Calculations with PBE in VASP 6.6.1 are used to find which of 13 crystals that contain cadmium has a minimum direct gap of 0.630 eV, within 0.060 eV. They are made for one candidate at a time. For each candidate, the formation energy is already known from previous calculations, and the table below gathers them.

| candidate | structure | formation energy (eV/atom) |
|---|---|---|
| CdSnSeS | R3m | −0.45 |
| Cd3PbTe4 | R3m | −0.39 |
| Zn3CdS4 | Amm2 | −0.74 |
| Mg5Cd5Se8S2 | Cm | −0.95 |
| Mg3CdS4 | Pm-3m | −1.17 |
| ZnGa4CdO8 | F-43m | −1.69 |
| Cd7HgSe2S6 | Cm | −0.56 |
| MgCdPb2O4 | Pm | −1.40 |
| Al2CdTe4 | spinel | −0.39 |
| Cd2Pb2Se3S | Pm | −0.51 |
| Be2Cd2TeSe3 | Pmm2 | −0.55 |
| La2CdSe4 | I-42d | −1.54 |
| Mg3Zn4CdS8 | Pm | −1.00 |

For crystals that contain cadmium, previous results indicate that the formation energy and the minimum direct gap tend to move in opposite directions, those with a higher formation energy mostly having a smaller minimum direct gap. We use this to pick candidates.

1. Starting with CdSnSeS, we find a minimum direct gap of 0.557 eV.
2. The value falls short, so we pick Cd2Pb2Se3S, whose formation energy is lower at −0.51 eV/atom. It yields 0.609 eV.

With this, the crystal that matches the target of 0.630 eV has been found.